# Adjusting share of In replaced by Sc to reach a chosen lattice parameter b in In2O3 (Pbcn)

This search looks for the share of In replaced by Sc at which In2O3 (Pbcn) reaches a lattice parameter b of 5.5305 Å, within 0.0100 Å. I ran the calculations with MACE-MPA-0 in MACE. The available settings are limited to 0, 25, 50, 75 and 100 %, and I have no runs at any other value.

The first run, at 50 %, gave 5.4694 Å.

With the value too low and only one run done, I chose 75 % as a probe. It gave 5.4136 Å.

From a straight line through the last two runs I expected the target near 23 %. The run at 25 %, the nearest setting, gave 5.5269 Å.

The result lies within the tolerance of the target, so no further runs are needed.